The question is which of the 10 crystals that contain tantalum reaches a volume per atom of 16.7 Å³ within 0.3 Å³. Each candidate gets its own calculation with PET-OMat-S in UPET.

For all candidates the mean atomic mass is known in advance.

| candidate | structure | mean atomic mass (u) |
|---|---|---|
| TaCu3Se4 | I-42m | 86 |
| Ta3Ga2 | P4/mbm | 136 |
| TaV4CrO12 | Cmmm | 35 |
| TaNb3C2N2 | I4/mmm | 64 |
| TaVCN | R3m | 64 |
| Ta3NbC4 | C2/m | 85 |
| TiTa3Nb2C3 | Cm | 90 |
| TaNb4C5 | Amm2 | 61 |
| Ta3Pb | Pm-3n | 188 |
| TaNb5N6 | Amm2 | 61 |

For crystals that contain tantalum, earlier results link mean atomic mass and volume per atom. A higher mean atomic mass usually comes with a larger volume per atom. The next candidate is chosen on this basis. The search starts with TaNb3C2N2, whose volume per atom is 11.2 Å³. The value is too low. So the next pick is Ta3Ga2, whose mean atomic mass is higher, at 136 u. It gives 16.7 Å³. This meets the target. Ta3Ga2 has 16.7 Å³, against 16.7 Å³.